The question is simple to state: what pressure gives SiC (wurtzite) a density of 3.279 g/cm³, to within 0.004 g/cm³? Calculations with PBEsol in Quantum ESPRESSO 7.5 provide the answer. The settings at which I am able to carry out runs are 0, 2, 4 and 6 GPa.

I start with a run at 0 GPa and obtain 3.221 g/cm³. My result is too low at this point. Since pressure raises the density, the next setting should be 2 GPa. It gives 3.250 g/cm³. Fitting a straight line through the two latest runs, I estimate 4.0 GPa. At 4 GPa, the closest setting available, the value is 3.277 g/cm³. That meets the tolerance, and the search is complete.